## Locating a crystal with a set transverse speed of sound among crystals of three elements

Which of 12 crystals of three elements has a transverse speed of sound of 2.70 km/s, within 0.07 km/s? The transverse speed of sound is calculated with MACE-MPA-0 in MACE 0.3.16, one candidate at a time. Values of the mean nearest-neighbour distance, taken from earlier calculations, are listed for all candidates.

```json
[
  {"candidate": "Zn2NiPt3", "structure": "C2/m", "mean nearest-neighbour distance (Å)": 2.649},
  {"candidate": "Hf5CN4", "structure": "I4/m", "mean nearest-neighbour distance (Å)": 2.255},
  {"candidate": "TaCo2Rh", "structure": "P4/mmm", "mean nearest-neighbour distance (Å)": 2.643},
  {"candidate": "Ga3In2As5", "structure": "C2", "mean nearest-neighbour distance (Å)": 2.533},
  {"candidate": "ZrWC2", "structure": "P-6m2", "mean nearest-neighbour distance (Å)": 2.201},
  {"candidate": "PdIrSi2", "structure": "Pmc2_1", "mean nearest-neighbour distance (Å)": 2.432},
  {"candidate": "NiCu2Ru", "structure": "I4/mmm", "mean nearest-neighbour distance (Å)": 2.570},
  {"candidate": "Sc2C3N6", "structure": "C2/m", "mean nearest-neighbour distance (Å)": 1.399},
  {"candidate": "Y3AlN4", "structure": "R-3m", "mean nearest-neighbour distance (Å)": 2.341},
  {"candidate": "HfNiGe", "structure": "P4/nmm", "mean nearest-neighbour distance (Å)": 2.567},
  {"candidate": "WSiGe", "structure": "Fmm2", "mean nearest-neighbour distance (Å)": 2.621},
  {"candidate": "Nb2FePt3", "structure": "R-3m", "mean nearest-neighbour distance (Å)": 2.659}
]
```

The choice is guided by earlier results for crystals of three elements: a larger mean nearest-neighbour distance usually comes with a lower transverse speed of sound.

First candidate: Zn2NiPt3. Its transverse speed of sound comes out as 2.09 km/s. The value falls short of the target, so the next candidate has a smaller mean nearest-neighbour distance. Y3AlN4, at 2.341 Å, gives 3.90 km/s. The last two results, joined by a straight line, suggest a mean nearest-neighbour distance of about 2.545 Å. The nearest candidate still available is Ga3In2As5 at 2.533 Å. It gives 2.21 km/s. Following a linear estimate, the target should lie at a mean nearest-neighbour distance of about 2.477 Å. No remaining crystal is closer to this than PdIrSi2, at 2.432 Å. Its result is 2.71 km/s. The result is within the tolerance. This crystal is the one sought, found after four runs.